### Screening crystals of space group Pmm2 for a target Debye temperature

To find which of 10 crystals of space group Pmm2 reaches a Debye temperature of 203 K within 9 K, candidates are calculated in turn with PBE in VASP.

Earlier calculations provide the volume per atom for every candidate. These values are collected in the following table.

\begin{tabular}{lr}
\hline
candidate & volume per atom (Å³) \\
\hline
AlInBiAs & 31.1 \\
TaNbN2 & 10.9 \\
AlGaIn2As2P2 & 24.9 \\
Zn3CdTe2SeS & 27.1 \\
Zn2Cd2TeSe3 & 28.0 \\
Al3InSb2As2 & 28.2 \\
AlGaIn2Sb4 & 33.2 \\
ScCuSeO & 16.4 \\
ScCuSO & 15.1 \\
ScCuTeO & 18.6 \\
\hline
\end{tabular}

In earlier results for crystals of space group Pmm2, candidates with a larger volume per atom have mostly had a lower Debye temperature. This is used here to narrow the choice. The search starts with ScCuSO. Its calculated Debye temperature is 444 K. The result lies above the target, so the next choice is Zn2Cd2TeSe3, with a larger volume per atom of 28.0 Å³. This gives 207 K. That value is close enough to the target of 203 K, so this crystal is the one sought.